Search for the biaxial strain in the (100) plane that gives InCuW2O8 (C2/c) a target effective hole mass

The question is at which biaxial strain in the (100) plane the effective hole mass of InCuW2O8 (C2/c) reaches 1.520 mₑ, within 0.007 mₑ. Calculations with PBEsol in VASP answer it. Only the settings -2.4, -1.2, 0, +1.2 and +2.4 % are available for runs.

A first run at −1.2 % gives 1.533 mₑ. This value is too high. One run does not show which way to go. A second run is therefore made at −2.4 %. It gives 1.516 mₑ. The condition is fulfilled. No further runs are needed.